Selecting among crystals that contain zinc by elastic constant C33

This section records a search among 11 crystals that contain zinc for one with an elastic constant C33 of 88.93 GPa, with a tolerance of 3.00 GPa. Candidates are calculated one after another with PET-OMAD-S using UPET. Earlier calculations provide the volume per atom of every candidate, as listed in the following table.

```
candidate   structure  volume per atom (Å³)
ZnAl4Cu          I422                 15.22
Zn6Te3SeS2      P-4m2                 23.95
La2ZnNiS6         R-3                 19.13
ZnCd2TeSe2       P3m1                 28.07
ZnB12C2          R-3m                  7.71
ZnPbTeSe         P3m1                 31.55
Zn3Te2Se       I4/mmm                 21.40
Zn2PI           P-6m2                 20.50
ZnAg2SnS4       I-42m                 22.25
Zn4TeSeS2         R3m                 22.06
TiZnCuAgS4        I-4                 19.62
```

Earlier results for crystals that contain zinc show that those with a larger volume per atom mostly have a lower elastic constant C33. This trend, which holds for crystals that contain zinc, guides the choice of candidates. The search starts with Zn3Te2Se, which gives 112.42 GPa. Since the result exceeds the target, ZnAg2SnS4 is chosen next for its larger volume per atom of 22.25 Å³. Its value is 88.93 GPa. This is the crystal sought, as its value is close enough to 88.93 GPa.